For NbAs (I4_1md), which biaxial strain in the (100) plane gives a strain normal to the plane of −1.988 % within 0.200 %? Calculations with SOGGA11 in VASP decide. Given: calculations can be carried out at -2.4, -1.2, +1.2 and +2.4 % and at no intermediate or further setting.

At −2.4 %, the first run gives 2.338 %.
The value so far is too high. Since a crystal that is stretched in a plane usually gets thinner across it, the next setting is −1.2 %, on the side this indicates. It gives 1.108 %.
Not yet at the target, though moving toward it. Run at +2.4 %: −2.045 %.
That meets the target of −1.988 % within the tolerance, so no further run is needed.
For exactly −1.988 %, interpolation between runs points to about +2.33 %.

Summary of runs in the sequence carried out:

| strain (%) | normal strain (%) |
|---|---|
| −2.4 | 2.338 |
| −1.2 | 1.108 |
| 2.4 | −2.045 |